Finding the biaxial strain in the (111) plane at which Rb3NaMg4F12 (Im-3m) reaches a target mean nearest-neighbour distance

At which biaxial strain in the (111) plane does the mean nearest-neighbour distance of Rb3NaMg4F12 (Im-3m) reach 2.2159 Å, within 0.0008 Å? Calculations with PET-OMat-S in UPET 0.3.1 answer this. Calculations can be done at 0, +0.75, +1.5 and +2.25 % and at no other setting.

The search begins at 0 %, with a result of 2.2105 Å. It is known that stretching a crystal usually moves its atoms apart. With the current value too low, the search continues at +1.5 %, which yields 2.2208 Å. A straight line through the two latest results crosses the target near +0.79 %. The closest available setting is +0.75 %, and it yields 2.2155 Å. This agrees with 2.2159 Å to within the tolerance, and the search is complete.